Picking out one of the crystals that contain chromium by its formation energy

Which of these 9 crystals that contain chromium has a formation energy of −0.45 eV/atom, within 0.04 eV/atom? I calculated the formation energy one candidate at a time with PBEsol in Quantum ESPRESSO.

Here is the known mean atomic mass for every candidate:

| candidate | mean atomic mass (u) |
|---|---|
| CrP2O6 (P-31m) | 23.33 |
| Cr5Te5S3 (Cm) | 76.47 |
| Cr2AlSbSe6 (R3) | 72.66 |
| VCrCN (Cm) | 32.24 |
| TiCrN2 (P2/m) | 31.97 |
| Li2CrSe2 (P-4m2) | 44.76 |
| CrAlFe2 (Heusler) | 47.67 |
| Hf2Nb2CrN5 (I4/mmm) | 66.48 |
| MgCr2Se4 (spinel) | 63.45 |

Past results on crystals that contain chromium point one way. A higher mean atomic mass usually comes with a higher formation energy, and that helps decide what to try.

Starting with CrP2O6, the calculated formation energy is −1.92 eV/atom. That's too low, so next is a crystal with a higher mean atomic mass: Cr2AlSbSe6, at 72.66 u. It gives −0.47 eV/atom. This result fits, so this crystal is the answer and the search ends.